### Determination of the biaxial strain in the (001) plane that yields a target mean nearest-neighbour distance in AlIn2Sb2P (Cm)

We determine the biaxial strain in the (001) plane at which the mean nearest-neighbour distance of AlIn2Sb2P (Cm) reaches 2.6012 Å to within 0.0010 Å, using PET-OMAD-S calculations performed with UPET 0.3.1. Calculations could be carried out only at -0.8, 0, +0.8 and +1.6 %.

An initial calculation at 0 % yields 2.6094 Å.

The value obtained so far is too high. Since stretching a crystal usually moves its atoms apart, the next run used −0.8 %, which gave 2.6014 Å.

The value thus meets the target of 2.6012 Å within the stated tolerance, and the search ends here after two runs.